### Searching among crystals that contain silicon for a wanted elastic constant C12

The task is to find, among 8 crystals that contain silicon, a crystal with an elastic constant C12 of 49 GPa, give or take 3 GPa. Calculations with PET-MAD-S 1.6, carried out in UPET, are made for one candidate after another.

Before the search begins, it helps to recall the formation energy of each candidate, which earlier calculations have already provided. These values are given in the following table.

```
candidate          formation energy (eV/atom)
TaSiGe2 (R3m)                          0.6080
Si4Ge2SnC3 (P3m1)                      0.3504
Zr2SiN4 (I-42d)                       −1.5791
HfSi4GeN8 (R3m)                       −0.9111
ZrMoSiC (R3m)                         −0.4566
HfTa2SiC4 (P3m1)                      −0.2038
RuSi (CsCl type)                      −0.6595
Mo3Si5C8 (P3m1)                        0.0875
```

The choice of candidates is guided by what earlier results show for crystals that contain silicon, namely that those with a higher formation energy mostly have a lower elastic constant C12.

1. Our first calculation is for TaSiGe2, and it returns an elastic constant C12 of 45 GPa.
2. That result is too low, so a crystal with a lower formation energy comes next: Mo3Si5C8, whose formation energy is 0.0875 eV/atom. It gives 120 GPa.
3. Drawing a straight line through the two latest results, we expect the target near a formation energy of 0.5802 eV/atom. The closest remaining candidate is Si4Ge2SnC3 (0.3504 eV/atom), which yields 62 GPa.

The results gathered so far, read alongside the rule that steered the search, point to a formation energy somewhere between 0.3504 eV/atom and 0.6080 eV/atom for the crystal we are looking for. None of the remaining candidates lies in that range, so the search stops here. Of all the crystals computed, TaSiGe2 came nearest, at 45 GPa.